Which number of layers gives SnS2 (CdI2 type) the wanted ionisation energy

Runs with PBE+D3(BJ) in Quantum ESPRESSO were used to locate the number of layers at which the ionisation energy of SnS2 (CdI2 type) equals 6.632 eV to within 0.007 eV. Calculations can only be done at 1, 2, 3 and 4 layers.

The first run is at 2 layers and gives 6.733 eV. Too high, and one result says nothing about the direction. The next run, at 4 layers, gives 6.628 eV. This is close enough to 6.632 eV, and the search ends after two runs.